**Searching films with (001) faces that contain phosphorus for a chosen work function**

Calculations with PBEsol in GPAW are used to find which of 8 films with (001) faces that contain phosphorus has a work function of 5.04 eV. Candidates are taken one by one, and a deviation of up to 0.03 eV is accepted.

The mean nearest-neighbour distance of each candidate is known from earlier calculations:

| candidate | crystal structure | film | mean nearest-neighbour distance (Å) |
|---|---|---|---|
| CuP2(001) | P2_1/c | 10.3 Å | 2.215 |
| SrPbP(001) | – | 9 Å, Pb at the surface | 2.686 |
| Co4BP3(001) | – | 11 Å, B at the surface | 2.123 |
| MnP(001) | Pnma | 11.6 Å | 2.254 |
| CoP(001) | – | 11 Å, P at the surface | 2.183 |
| YP(001) | rock salt | 14.0 Å | 2.768 |
| SiP2(001) | Pa-3 | 11.4 Å | 2.224 |
| MoP4(001) | C2/c | 5.4 Å | 2.213 |

For films with (001) faces that contain phosphorus, earlier results show that the work function is mostly smaller where the mean nearest-neighbour distance is larger. This helps in choosing which candidate to try.

The first calculation, for MnP(001), gives 4.96 eV.

The value lies below the target, so the next candidate needs a smaller mean nearest-neighbour distance. MoP4(001), with 2.213 Å, gives 5.02 eV.

The result meets the target value 5.04 eV. This crystal is the one sought, found after two runs.